Crystals with the Heusler structure and their lattice parameters a: finding a match

Let's find which of 13 crystals with the Heusler structure reaches a lattice parameter a of 5.9107 Å, within 0.0400 Å. The lattice parameter a of each candidate comes from PBEsol in VASP, one at a time. The mean atomic mass of every candidate is known in advance, so here it is.

| candidate | mean atomic mass (u) |
|---|---|
| LiGa2Ag | 63.6 |
| Mg2AgRh | 64.8 |
| CuSnSb2 | 106.4 |
| CrAlFe2 | 47.7 |
| VRh2Sn | 93.9 |
| Ru2ReSi | 104.1 |
| LiIn2Pt | 107.9 |
| Sc2ZnPd | 65.4 |
| Ti2IrMo | 96.0 |
| Li2CuSb | 49.8 |
| MnPt2Sb | 141.7 |
| ScGaCu2 | 60.4 |
| CdAg2Pb | 133.8 |

So for crystals with the Heusler structure, the earlier results suggest a rule: when the mean atomic mass is higher, the lattice parameter a is mostly larger too. We use that to pick candidates. The first candidate is Mg2AgRh, which gives 6.3349 Å. Too high. We go to a lower mean atomic mass and take CrAlFe2, whose mean atomic mass is 47.7 u. That gives 5.5960 Å. A linear estimate from the last two results points to a mean atomic mass of roughly 55.0 u. So we take Li2CuSb, whose mean atomic mass is 49.8 u, and get 6.2500 Å. Think of it as an interval on the number line, from 47.7 u to 49.8 u. That's where the mean atomic mass ought to be, given the results and the rule behind the search. Every untried candidate lies outside it. The nearest point we actually reached is CrAlFe2, at 5.5960 Å, so the search ends there.